At which strain along a shortest lattice vector under uniaxial stress does the ionisation energy of WMoS4 (single layer) reach 5.784 eV, within 0.004 eV? Calculations with PBEsol in VASP 6.6.1 answer this. Calculations can be run at -2, -1, 0, +1 and +2 % and at no other settings.

Starting at 0 %, the result is 5.825 eV. The result lies above the target, and a single run gives no direction. The run at +1 % gives 5.843 eV. The last two runs give a linear estimate of about -2.3 %, so the next run is at -2 %, the nearest available setting. It gives 5.783 eV. The target is met at -2 %, with 5.783 eV.